# Crystals with the spinel structure: locating a crystal by its elastic constant C11

Target: elastic constant C11 equal to 223 GPa within 7 GPa, among 10 crystals with the spinel structure. Method MACE-MPA-0, code MACE 0.3.16, one candidate per run.

Earlier calculations give the following volumes per atom for the candidates:

```
candidate  volume per atom (Å³)
Sc2ZnO4                  12.249
Ti2CoO4                  11.060
Mg2ZrO4                  11.839
Co2CuTe4                 22.153
CaY2Se4                  31.394
Cr2FeTe4                 25.958
PdRh2O4                  12.143
Zr2SiN4                  11.891
V2ZnSe4                  21.490
In2CuO4                  13.199
```

The choice is guided by earlier results for crystals with the spinel structure, where a larger volume per atom mostly came with a lower elastic constant C11.

The calculated elastic constant C11 of In2CuO4, the first candidate, is 151 GPa. Too low, so next a crystal with a smaller volume per atom: Ti2CoO4 (11.060 Å³), which gives 225 GPa. This crystal meets the target within the tolerance. Total: two runs.